The aim of this part is to find the pressure at which the band gap of BPO4 (I-4) reaches 10.31 eV, to within 0.01 eV, using PBE0@PBE calculations in GPAW 26.7.0. For the structures, I used geometries that had been relaxed earlier with PBEsol. Only the settings 0, 1.5, 3 and 4.5 GPa were available for the runs.

I started with a run at 0 GPa, which gives 10.20 eV. A value below the target was obtained in the first run, which used a setting at one end of the range. The search is therefore continued on the one remaining side, with 1.5 GPa. The result is 10.31 eV. That is within the tolerance, so this run concluded the search.